**Selection of a crystal from crystals of space group R3 by its formation energy**

Which of 9 crystals of space group R3 has a formation energy of −0.6637 eV/atom, within 0.0800 eV/atom? The formation energy is calculated for one candidate at a time, with SevenNet-l3i5 in SevenNet 0.13.0.

Listed below, for each candidate, is the mean nearest-neighbour distance as obtained in earlier calculations.

```
candidate    mean nearest-neighbour distance (Å)
ScAl3O6                                     1.90
Li2PbTeO6                                   1.99
Ir8Si7Ge                                    2.50
Li2SnTeO6                                   1.97
ScTiGa2O6                                   1.97
Zr3GaMo3Sn                                  2.69
LuGa4In3O12                                 2.03
Li2GeTeO6                                   1.93
Zn2SiSnO6                                   1.89
```

Earlier results for crystals of space group R3 show that those with a larger mean nearest-neighbour distance mostly have a higher formation energy. This was used to guide the choice of candidates.

The search begins with Zr3GaMo3Sn, which gives −0.2682 eV/atom. Since the value is too high, a candidate with a smaller mean nearest-neighbour distance is chosen. Ir8Si7Ge (2.50 Å) gives −0.5462 eV/atom. A crystal with a smaller mean nearest-neighbour distance is required, as the last value is too high. LuGa4In3O12, whose mean nearest-neighbour distance is 2.03 Å, yields −1.8541 eV/atom. For the mean nearest-neighbour distance, the data obtained so far and the rule guiding the search place the wanted crystal between 2.03 Å and 2.50 Å. No untried candidate is found in this range, and the search is therefore closed without a match. Across three runs, the result nearest to −0.6637 eV/atom was recorded for Ir8Si7Ge, at −0.5462 eV/atom.